To find the biaxial strain in the (11-20) plane at which TaNbC (P3m1) attains an in-plane stress of 6.6 GPa, within 1.0 GPa, we performed a series of SevenNet-l3i5 calculations with SevenNet. Since runs are possible only at -3, -1.5, +1.5 and +3 %, the answer is restricted to these values.

We began at +3 %, where the calculation yields 11.4 GPa. It is known that more stretching needs more tensile stress. As the current result was too high, this pointed to -1.5 % as the next setting, and the run there gave -6.6 GPa. Drawing a straight line through the last two points suggests that the target is reached at roughly +1.8 %. At the nearest available setting, +1.5 %, the calculation yields 6.0 GPa. This is close enough to the target of 6.6 GPa to fall within the tolerance, which ended the search.

The runs described above are summarized in the following table in the sequence in which they were made.

| strain (%) | in-plane stress (GPa) |
|---|---|
| 3 | 11.4 |
| -1.5 | -6.6 |
| 1.5 | 6.0 |